We look for the strain along [001] under uniaxial stress that gives MoP2 (C2/m) a uniaxial stress of -8.135 GPa, within 0.800 GPa, using HSE06 calculations in the unnamed plane-wave code. Keep in mind that calculations are possible at -2.4, -1.2, +1.2 and +2.4 % only.

A first calculation at -1.2 % yields -3.952 GPa. So far the result is too high, and it is known that more stretching needs more tensile stress. The search therefore continues with -2.4 % and obtains -8.150 GPa. This result lies within the tolerance, and the search ends here.